Searching crystals of space group C2/c for a wanted volume per atom

Here we search 12 crystals of space group C2/c for one whose volume per atom comes to 17.8 Å³ within 0.4 Å³. Calculations with PBE in VASP 6.6.1 are run for one candidate at a time.

The table below gives the known mean atomic mass of each candidate.

\begin{tabular}{lr}
\hline
candidate & mean atomic mass (u) \\
\hline
Ca4Co4Si3 & 43.7 \\
TiSi2O6 & 22.2 \\
SrNi4As6 & 70.2 \\
VNi2B12 & 19.9 \\
Li2TaNbO6 & 38.4 \\
CsBiO2 & 93.5 \\
TbCo8Si3 & 59.6 \\
Hf2TiN3 & 74.5 \\
HfSi2O6 & 36.7 \\
Pr2AlCo2 & 85.3 \\
Na2TaNbO6 & 41.6 \\
ZrSi2O6 & 27.0 \\
\hline
\end{tabular}

A useful guide here comes from earlier results for crystals of space group C2/c. In these, a higher mean atomic mass is mostly found together with a larger volume per atom, and we chose candidates accordingly.

First we calculate VNi2B12, which gives 7.7 Å³.

This is too low, so we next take a crystal with a higher mean atomic mass: SrNi4As6, whose mean atomic mass is 70.2 u. It gives 17.5 Å³.

This is the crystal we were looking for, so the search ends here after two runs.